At what strain along [001] under uniaxial stress does the mean nearest-neighbour distance of Mg3BN3 (P4/mmm) reach 1.7620 Å, within 0.0006 Å? To be settled by r2SCAN calculations in VASP. Only 0, +0.5, +1 and +1.5 % can be run, and nothing else is available.

At 0 % the result is 1.7493 Å. +0.5 % next, because the value is too low and stretching a crystal usually moves its atoms apart. Result: 1.7534 Å. Drawing a straight line through the last two points puts the target near +1.55 %. The closest setting on offer is +1.5 %. Result: 1.7617 Å. Inside the tolerance, so search finished. Total: three runs.